We want a volume per atom of 11.859 Å³ for TiNbO4 (Pca2_1), within 0.020 Å³. The setting to change is the biaxial strain in the (100) plane. All runs are MACE-MPA-0 calculations in MACE 0.3.16. The available settings are -3.6, -2.4, -1.2 and 0 %. Runs at any other setting are not possible.

Our first calculation is at 0 %. It yields 11.930 Å³. So far the result is too high. Because stretching a crystal usually gives it more volume, the next setting is −2.4 %. It gives 11.684 Å³. A straight line through the last two runs reaches the target at about −0.7 %. The nearest available setting is −1.2 %. It gives 11.808 Å³. The search ends without a match. The settings −1.2 % and 0 % are next to each other, and 11.859 Å³ lies between their results. Both miss the tolerance. −1.2 % comes closest, at 11.808 Å³. Linear interpolation between the two gives about −0.7 %.

All runs described above are listed here in order.

```
strain (%),volume per atom (Å³)
0,11.930
-2.4,11.684
-1.2,11.808
```